The aim is to find the biaxial strain in the (0001) plane that gives AlN (wurtzite) a birefringence of 0.058, within 0.001. This is worked out with a series of calculations using PBEsol in the unnamed code. The possible settings are -0.75, 0, +0.75 and +1.5 %. Runs at other values are not an option.

To begin with, a run at 0 % gives 0.054. The value is below the target, and it is not yet clear which way the setting should change. At −0.75 % the result is 0.058. With this result inside the tolerance, the search is complete after two runs.